This workflow looks for the biaxial strain in the (001) plane that brings the volume per atom of Li2ZrO3 (C2/c) to 10.02 Å³, with a tolerance of 0.01 Å³. The calculations use rigid-ion Morse in LAMMPS 22 Jul 2025. Calculations are possible at -1, -0.5, 0, +0.5 and +1 %. Settings in between these values are not covered.

The first run, at -1 %, gives 9.95 Å³. The next setting follows from the fact that stretching a crystal usually gives it more volume. Since the value so far is too low, the run is made at -0.5 %, and the result is 10.02 Å³. This result is within the tolerance, so the search ends here.